Selection from crystals of space group R-3m that contain sulfur by bulk modulus

The bulk modulus was to come to 79.86 GPa, within 2.00 GPa, for one of 9 crystals of space group R-3m that contain sulfur. The candidates were calculated singly with MACE-MPA-0 in MACE 0.3.16. For each candidate the mean nearest-neighbour distance was known from earlier calculations, as listed in the following table.

| candidate | mean nearest-neighbour distance (Å) |
|---|---|
| Ge2SeS | 2.760 |
| Pb5SeS4 | 3.023 |
| MoSn3S8 | 2.521 |
| Sn2SeS | 2.960 |
| NaCrS2 | 2.546 |
| Co3PtSiS2 | 2.278 |
| SnPb4Te3S2 | 3.133 |
| Pb2SeS | 3.044 |
| MnNiS2 | 2.445 |

Earlier results for crystals of space group R-3m that contain sulfur showed that those with a larger mean nearest-neighbour distance mostly had a lower bulk modulus. This guided the choice of candidates. The search began with Pb5SeS4, which gave 48.42 GPa. Since the value fell short of the target, NaCrS2, with its smaller mean nearest-neighbour distance of 2.546 Å, was taken next, giving 65.21 GPa. Being too low, the result pointed to a smaller mean nearest-neighbour distance. Co3PtSiS2 (2.278 Å) was calculated next and gave 113.84 GPa. A linear estimate from the last two results pointed to a mean nearest-neighbour distance of about 2.465 Å. The nearest remaining candidate was MnNiS2 (2.445 Å), which gave 80.57 GPa. This was the crystal that was sought, and the search stopped after four runs.